We want to know the strain along [010] under uniaxial stress for which the transverse strain of CuPtAsS2 (Cmc2_1) comes to 0.55 % within 0.08 %. Calculations with PET-MAD-S 1.6, carried out in UPET, will tell us. For this task, the runs have been set up at -2.4, -1.2, +1.2 and +2.4 % and at no other settings.

The first calculation, at +2.4 %, yields −0.80 %. Since the value is too low and a crystal that is stretched in one direction usually shrinks across it, there is no need to test settings on the other side. The next run, at −1.2 %, produces 0.36 %. That moved us towards the target without reaching it, so the next run is further on, at −2.4 %. It gives 0.77 %. Although the target of 0.55 % lies between the results for −2.4 % and −1.2 %, which are neighbours among the available settings, neither result is close enough to count. The best we can report is −1.2 %, giving 0.36 %. Interpolating linearly between the two results suggests that the target would be reached at about −1.8 %.